For Si2Ge (C2/m), the aim is a strain normal to the plane of -1.965 % within 0.200 %, reached by varying the biaxial strain in the (001) plane. The runs use PET-MAD-S 1.6 in UPET. Calculations are available only at the settings -3, -1.5, +1.5 and +3 %.

The first run, at -3 %, gives 2.209 %. It is known that a crystal that is stretched in a plane usually gets thinner across it. As the result so far is too high, the search moves to +1.5 %, where the value is -1.024 %. A straight line through the last two runs reaches the target at about +2.8 %. The nearest available setting is +3 %, which gives -2.005 %. This satisfies the tolerance, which concludes the search.

All runs described above appear in the table below, in the order of their execution.

\begin{tabular}{lr}
\hline
strain (\%) & normal strain (\%) \\
\hline
-3 & 2.209 \\
1.5 & -1.024 \\
3 & -2.005 \\
\hline
\end{tabular}